This section finds the pressure giving RuSi (CsCl type) a volume per atom of 11.935 Å³, within 0.020 Å³, using r2SCAN calculations in VASP. Runs exist for 0, 3, 6 and 12 GPa only. Other settings are not covered.

Run 1: 6 GPa, result 12.144 Å³. The current value is too high. Since pressure lowers the volume per atom, the next setting is 12 GPa, which gives 11.922 Å³. This is within the tolerance, and the search ends.